# Search for the share of Se replaced by S that gives MoSe2 (single layer) a target band gap

At which share of Se replaced by S does MoSe2 (single layer) have a band gap of 1.596 eV? A deviation of up to 0.010 eV is accepted. The search uses PBE calculations run in GPAW. No runs can be made at settings other than 0, 33.3, 66.7, 83.3 and 100 %.

At 100 %, the first run gives 1.654 eV.
Step one took the extreme setting. The value came out too high. This leaves settings on a single side. 83.3 % is chosen next. The result is 1.624 eV.
A straight line through the last two runs reaches the target at about 68 %. The nearest available setting is 66.7 %. It gives 1.572 eV.
The settings 66.7 % and 83.3 % are neighbours in the range. The target of 1.596 eV lies between their results. Neither result is within the tolerance. The closer one is 66.7 %, with 1.572 eV. A straight line between the two results reaches the target at about 74 %.

The table below lists all runs described above, in the order in which they were made.

\begin{tabular}{lr}
\hline
share replaced (\%) & band gap (eV) \\
\hline
100 & 1.654 \\
83.3 & 1.624 \\
66.7 & 1.572 \\
\hline
\end{tabular}